**Picking out a crystal with the right substitution energy from gold-doped crystals**

We have 8 gold-doped crystals, and we want to find one with a substitution energy of 4.21 eV, within 0.40 eV. The substitution energy is calculated with HSE06 in the unnamed plane-wave code, one candidate at a time.

The table below lists the distance to the site's neighbours of each candidate, known from earlier calculations.

| candidate | crystal structure | defect | mean distance to neighbours (Å) |
|---|---|---|---|
| Ni2Ge | P6_3/mmc | Au-doped, cell of 36 atoms | 2.68 |
| CoPtO2 | R-3m | Au-doped, cell of 28 atoms | 2.11 |
| InGaZnO4 | R3m | Au-doped, cell of 28 atoms | 2.21 |
| In2Ag | I4/mcm | Au-doped, cell of 24 atoms | 2.94 |
| Si2N2O | Cmc2_1 | Au-doped, cell of 40 atoms | 2.03 |
| Pt2Si | P31m | Au-doped, cell of 27 atoms | 2.82 |
| LiTaO3 | R3c | Au-doped, cell of 70 atoms | 1.98 |
| AgPt3 | Cu3Au type | Au-doped, cell of 32 atoms | 2.83 |

Earlier calculations on gold-doped crystals show a trend that guides our choice: crystals of this kind with a larger distance to the site's neighbours mostly have a lower substitution energy. We begin the search with Au-doped Pt2Si. The result is 0.82 eV. Too low. So the next pick has a smaller distance to the site's neighbours. Au-doped Ni2Ge, with 2.68 Å, gives 0.98 eV. Too low, so next comes Au-doped InGaZnO4 with a smaller distance to the site's neighbours of 2.21 Å, giving 5.34 eV. The search has now run its course without finding the crystal it was looking for. Based on the results and the rule we followed, the distance to the site's neighbours of that crystal should lie between 2.21 Å and 2.68 Å. The remaining candidates all lie outside this range. For reference, the closest result was that of Au-doped InGaZnO4, at 5.34 eV.